Goal: find which of 12 crystals with the half-Heusler structure that contain germanium has an elastic constant C12 of 16.08 GPa, within 4.00 GPa. We calculate the elastic constant C12 one candidate at a time with PBEsol in GPAW 26.7.0.

The table below gives the volume per atom of each candidate, taken from earlier calculations.

```
candidate  volume per atom (Å³)
NiSiGe                    14.20
ZrNiGe                    16.42
MgInGe                    23.76
TiNiGe                    14.59
AlAgGe                    19.12
HfNiGe                    16.23
LiGaGe                    17.77
LiInGe                    20.73
HfPtGe                    19.01
BaMgGe                    31.75
LiAlGe                    17.84
SrMgGe                    28.34
```

Earlier results for crystals with the half-Heusler structure that contain germanium show that those with a larger volume per atom mostly have a lower elastic constant C12, which helps pick the next candidate. Run 1 is TiNiGe, and the elastic constant C12 comes out as 109.99 GPa. Too high, so we chose SrMgGe, with a larger volume per atom of 28.34 Å³. It gives 14.92 GPa. This is the crystal we were looking for, found after two runs.